Calculations with r2SCAN in the unnamed code were used to establish at which thickness of a film with (10-10) faces the mean nearest-neighbour distance of NbC (NiAs type) comes to 2.1916 Å, with a tolerance of 0.0040 Å. Calculations are available only at 5.4, 10.8, 16.2 and 21.6 Å.

At 21.6 Å, the first calculation yielded 2.2164 Å.
The first run was made at the extreme end of the available settings, and its result was too high. Only settings on one side therefore remain, and 10.8 Å was taken next. It gave 2.1919 Å.
The target of 2.1916 Å is thereby met within the tolerance, and the search was stopped.